The question is which of 13 crystals of space group Pmmm that contain manganese has a Young's modulus of 66.5 GPa, within 3.0 GPa. The Young's modulus is calculated for one candidate at a time with SevenNet-l3i5 in SevenNet 0.13.0.

Values of formation energy, known for each candidate from previous calculations, are summarised in the following table.

```
candidate,formation energy (eV/atom)
MnFeCo2Ni2Pd2,0.03
Mn3Ni7PdPt,-0.11
MnFeCoPt,-0.16
MnCoNiPd,-0.02
Mn3Fe9Co4,-0.03
MnCoNiPt,-0.14
MnFe2Ni5Pt4,-0.21
ScZrVMn,0.09
MnFeNi2,-0.06
MnFe2Co5Pt4,-0.15
MnFeNiPd,-0.05
MnFeNiPt,-0.18
MnFe2Pd5Pt4,-0.19
```

Previous calculations on crystals of space group Pmmm that contain manganese mostly show a lower Young's modulus for those with a higher formation energy. The search was guided accordingly.

MnCoNiPt is calculated first, and its Young's modulus comes out as 197.8 GPa. The value lies above the target, and a candidate with a higher formation energy is taken: ScZrVMn (0.09 eV/atom), which gives 66.0 GPa. This crystal is therefore the one that was sought, and the search ends after two runs.